Goal: find the pressure at which the minimum direct gap of CaMgF4 (Cmc2_1) reaches 6.7 eV, within 0.1 eV. We run PBE calculations in GPAW. The only settings we can calculate are 0, 4, 8 and 16 GPa.

Starting point 8 GPa. Result: 7.1 eV. Above target, direction unknown. Second run at 4 GPa: 6.9 eV.

A straight line through the last two runs reaches the target at about 0.0 GPa. The nearest available setting is 0 GPa, and it gives 6.7 eV. That lies close enough to 6.7 eV, and the search ends after three runs.